## Search over biaxial strain in the (11-20) plane for a target density in AlGa2N3 (P3m1)

At what biaxial strain in the (11-20) plane does the density of AlGa2N3 (P3m1) come to 5.071 g/cm³, within 0.010 g/cm³? To answer this, we ran calculations with PET-OMAD-S in UPET 0.3.1 at a sequence of settings. The calculations could only be carried out at -1, 0, +1 and +2 %, so the answer has to be read from these settings.

We began at +1 % and obtained 5.137 g/cm³. The value obtained so far was too high, and since stretching a crystal usually lowers its density, the search moved to +2 %, which gave 5.066 g/cm³. Since this is within the tolerance, the search was complete. An interpolation between the runs puts the setting for exactly 5.071 g/cm³ at roughly +1.93 %.